We searched 14 crystals that contain selenium for one with a maximum zone-centre phonon frequency without LO shift of 140.1 cm⁻¹, within 7.0 cm⁻¹, computing the maximum zone-centre phonon frequency without LO shift of each candidate in turn with SevenNet-0 in SevenNet 0.13.0.

Below, each candidate is shown with its known mean atomic mass.

```
candidate   structure  mean atomic mass (u)
KNbSe3            R3m                  73.8
Cd2TeSe          P3m1                 107.8
NaLiNb2Se6        R32                  69.0
GeSnSeS3         Ima2                  61.1
KAuSeO6          P312                  45.7
K2ZrZnSe4       F-43m                  68.8
Mg4TeSe3           Cm                  57.7
Y2CuPSe2        I-4m2                  71.7
Zr4Se3S5           Cm                  63.5
ZrHf3Se8         Pmm2                 104.9
Zn5Te3Se2          Cm                  86.8
Ca3SnSe         Pm-3m                  63.6
HfSiSe4         P-4m2                  87.1
Hg2TeSe          P3m1                 151.9
```

Among crystals that contain selenium, a higher mean atomic mass has mostly gone with a lower maximum zone-centre phonon frequency without LO shift in earlier results, and this guides which candidate to try.

For Zn5Te3Se2, the first candidate, the maximum zone-centre phonon frequency without LO shift is 188.3 cm⁻¹. This is too high, so we turned to a crystal with a higher mean atomic mass: Cd2TeSe, whose mean atomic mass is 107.8 u, gives 157.9 cm⁻¹. The value is above the target, and the next candidate therefore has a higher mean atomic mass. For Hg2TeSe, with 151.9 u, the result is 143.9 cm⁻¹. This lies within the tolerance around the target of 140.1 cm⁻¹, so this crystal is the one sought, found after three runs.